## YSc2In2N5 (Imm2): the biaxial strain in the (001) plane required for a specified maximum zone-centre phonon frequency without LO shift

The question addressed here was at which biaxial strain in the (001) plane the maximum zone-centre phonon frequency without LO shift of YSc2In2N5 (Imm2) would equal 587.84 cm⁻¹ to within 0.80 cm⁻¹. It was answered with PBEsol calculations in the unnamed plane-wave code. The grid of settings comprised -0.8, 0, +0.8 and +1.6 % only.

The initial setting was 0 %, giving 593.72 cm⁻¹. As the first result lay above the target and its dependence on the setting was not yet known, the next run was made at +0.8 %. This gave 588.38 cm⁻¹. With this result inside the tolerance, the search ended.